The aim is to find the strain along [110] under uniaxial stress at which TiN (rock salt) has a Fermi velocity of 6.962 ×10⁵ m/s, within 0.006 ×10⁵ m/s. The runs use PBE in GPAW 26.7.0. Calculations are available only at -0.75, 0, +0.75 and +1.5 %.

At 0 %, the first result is 7.017 ×10⁵ m/s. The value is above the target. The direction is not yet known, so a second run follows at -0.75 %. The result is 7.022 ×10⁵ m/s. The value moved away from the target. So +1.5 %, in the other direction, is tried next. It gives 6.911 ×10⁵ m/s. By a linear estimate, the target lies at about +0.47 %. The run is made at +0.75 %, the nearest possible setting. It yields 6.963 ×10⁵ m/s. This is close enough to the target. The search took four runs in all.